## Locating a target lattice parameter a for GaAlP2 (P-4m2) by scanning the pressure

The target is a lattice parameter a of 3.775 Å (within 0.003 Å) for GaAlP2 (P-4m2). Calculations with LDA in CP2K 2026.2 locate the required pressure. Runs are available at 0, 1.5, 3 and 4.5 GPa and at no intermediate values.

Starting from 0 GPa, the result is 3.832 Å. The value so far is too high. Since pressure usually shortens the lattice parameters, the next run uses 1.5 GPa and gives 3.811 Å. The linear estimate from the last two runs is about 4.1 GPa. At 4.5 GPa, nearest to it, the result is 3.774 Å. This lies within the tolerance of the target, so the search ends after three runs.